The question is which of 13 crystals that contain titanium has a volume per atom of 8.267 Å³, within 0.300 Å³. I calculated the volume per atom for one candidate at a time, with PBEsol in VASP. This table lists the known mean atomic mass of every candidate.

| candidate | structure | mean atomic mass (u) |
|---|---|---|
| Ti3Al2Cu2 | I4mm | 46.4 |
| Ti2CuW2 | Cm | 105.4 |
| TiMo3 | P4/mmm | 83.9 |
| ZrTiZn2O6 | R3 | 36.6 |
| Ti2Al8NiCu | P4/mmm | 36.2 |
| TiAl2B6 | R-3m | 18.5 |
| HfTiSiC | R3m | 66.6 |
| SrTiZn6Ge3 | P-6 | 67.8 |
| YTi3N4 | Pm-3m | 36.1 |
| HfTi3Ni4Sn4 | P-43m | 86.0 |
| TiCuAg | P3m1 | 73.1 |
| TiNb2C3 | P-3m1 | 45.0 |
| TiTa2Nb2N5 | R-3m | 66.6 |

Earlier results for crystals that contain titanium show that those with a higher mean atomic mass mostly have a larger volume per atom. I used that to choose among the candidates.

I started with TiCuAg, which gives 14.911 Å³. The value is too high. Next came YTi3N4, with a lower mean atomic mass of 36.1 u. That gives 10.567 Å³. The result is above the target. I moved to a crystal with a lower mean atomic mass, TiAl2B6 with 18.5 u. It comes out at 8.428 Å³. So this is the crystal that meets 8.267 Å³.